At which share of S replaced by Se does the lattice parameter b of Cd4TeS3 (Amm2) come to 8.691 Å, within 0.010 Å? This is determined here with PBE calculations carried out in CP2K. Only the settings 0, 33.3, 66.7 and 100 % are available for the runs.

At 33.3 %, the first run gives a value of 8.783 Å.

Because the result is too high and a single run cannot reveal the direction to take, a further calculation follows at 100 %. It gives 8.959 Å.

The change was in the wrong direction. Reversing it, a calculation at 0 % gives 8.687 Å.

With this result the target of 8.691 Å is met within the tolerance, and the search ends.